# The biaxial strain in the (0001) plane at which Al3In3PN5 (P3m1) reaches a target volume per atom

At which biaxial strain in the (0001) plane does the volume per atom of Al3In3PN5 (P3m1) come to 14.521 Å³, within 0.020 Å³? We determine this with PBEsol in VASP. The available settings are -0.75, 0, +0.75 and +1.5 %, and no others.

We start at 0 % and obtain 14.365 Å³.
The value so far is too low. Since stretching a crystal usually gives it more volume, the next run moves to +1.5 %, which gives 14.656 Å³.
A straight line through the two latest results crosses the target near +0.80 %. We therefore calculate at +0.75 %, the nearest setting, and get 14.513 Å³.
The result meets the target within the tolerance, and the search stops after three runs.